At which strain along [0001] under uniaxial stress does GaBP2 (P3m1) have a uniaxial stress of 5.429 GPa? Tolerance 0.600 GPa. Runs use PET-MAD-S 1.6 in UPET. The available settings are -2, -1, +1 and +2 %. Nothing in between can be run.

At −1 % the value is −3.189 GPa.

+2 % is next, because more stretching needs more tensile stress and the value so far is too low. It gives 5.337 GPa.

That is within the tolerance. We stop here.